The goal is an ionisation energy of 5.236 eV, with a tolerance of 0.080 eV. We go through 9 films with (010) faces one at a time and calculate the ionisation energy with PBE+D3 in GPAW. A relaxation with PBEsol precedes these calculations and supplies the crystal structures. For each candidate, earlier calculations supply the band gap, shown in the table that follows.

| candidate | crystal structure | film | band gap (eV) |
|---|---|---|---|
| BiSbTe2Se(010) | Cm | 4.2 Å | 1.181 |
| GeTe2O6(010) | P2_1/c | 13.8 Å | 2.427 |
| Li2AlGaO4(010) | C2/m | 4.3 Å | 2.016 |
| AlHO2(010) | Pnma | 7.1 Å | 3.958 |
| Al3Ga2As3P2(010) | Cm | 5.9 Å | 0.330 |
| AlGaPN(010) | Cm | 8.7 Å | 0.887 |
| Al2GaP3(010) | – | 12 Å, P at the surface | 1.261 |
| AlGaInSb3(010) | Cm | 19.9 Å | 0.622 |
| GaInN2(010) | Pmc2_1 | 17.5 Å | 0.546 |

The choice follows a trend in earlier results for films with (010) faces: where the band gap is larger, the ionisation energy is mostly higher as well.

We start with BiSbTe2Se(010), which gives 4.498 eV. This is too low, so the next candidate has a larger band gap: GeTe2O6(010), at 2.427 eV. It gives 6.438 eV. From a straight line through the two latest points, the target lies at a band gap of about 1.655 eV. Among the rest, Li2AlGaO4(010) with 2.016 eV is closest. It returns 5.252 eV. This crystal matches the target of 5.236 eV, so no further candidate is needed.